### Finding the biaxial strain in the (111) plane that gives MgO (rock salt) a chosen band gap

This section searches for the biaxial strain in the (111) plane that gives MgO (rock salt) a band gap of 5.0 eV, within 0.1 eV, using LDA in Quantum ESPRESSO. The workflow can run calculations only at -1.5, 0, +1.5 and +3 %.

Our first setting is +1.5 %. The result is 4.7 eV.

The result lies below the target. A second run at +3 % is needed to find the direction, and it gives 4.3 eV.

A linear estimate based on the last two runs points to about +0.4 %. At 0 %, the closest setting available, we obtain 5.0 eV.

That is close enough to 5.0 eV to fall within the tolerance, and the search stops after three runs.